## Finding the biaxial strain in its plane that sets the ionisation energy of Bi2Te3 (single layer)

For Bi2Te3 (single layer), we search for the biaxial strain in its plane that gives an ionisation energy of 5.805 eV within 0.008 eV. The runs use HSE06@PBE in GPAW. The crystal structures were relaxed with PBE beforehand. Calculations are available only at -1, 0, +1 and +2 %.

Run one uses 0 % and gives 5.689 eV.

The result is too low. To find the direction, we run at +2 % and obtain 5.800 eV. It matches the target of 5.805 eV within the tolerance. No further runs are needed.